Calculations with PBE in VASP determine the pressure that brings the mean nearest-neighbour distance of ScAlGa2O6 (Cm) to 1.9071 Å within 0.0010 Å. The available settings are limited to 0, 2.5, 5 and 10 GPa.

First run at 0 GPa gives 1.9097 Å. Current value: too high. Because pressure usually brings the atoms closer together, the search moves to 5 GPa and obtains 1.9016 Å. A straight line through the last two runs reaches the target at about 1.6 GPa. The nearest available setting, 2.5 GPa, gives 1.9070 Å. The search is complete after three runs, as this result lies within tolerance.